### Tuning the volume per atom of SnPbTe2 (P4/mmm) through the strain along [001] under uniaxial stress

At which strain along [001] under uniaxial stress does the volume per atom of SnPbTe2 (P4/mmm) come to 34.5 Å³, within 0.1 Å³? This is determined here by calculations with PET-OMat-S, carried out in UPET. Runs can be performed at 0, +0.8, +1.6 and +2.4 %, and at no settings in between.

At 0 %, the first calculation gives a value of 34.3 Å³. At this point the result is too low. It is known that stretching a crystal usually gives it more volume. This points the search toward +0.8 %, where the value is 34.5 Å³. This meets the target of 34.5 Å³ within the tolerance, so the search stops after two runs.